The task is to find the share of As replaced by P at which AlGaIn2As4 (Pmm2) has a band gap of 0.540 eV, within 0.040 eV. The calculations are carried out with PBE+D3 in CP2K. The runs are restricted to 25, 50, 75 and 100 %, and no other settings can be used.

The first calculation is made at 100 % and gives 1.207 eV. At the extreme setting the value is too high. With no setting further out to try, the search has to continue on the opposite side, and 75 % is the next candidate. Its result is 0.869 eV. A linear estimate from the last two runs puts the target at about 51 %. The nearest setting we can use is 50 %, giving 0.534 eV. That is within the tolerance, so the search finishes after three runs.

The following table gathers the runs described above, listed in the order they were done.

| share replaced (%) | band gap (eV) |
|---|---|
| 100 | 1.207 |
| 75 | 0.869 |
| 50 | 0.534 |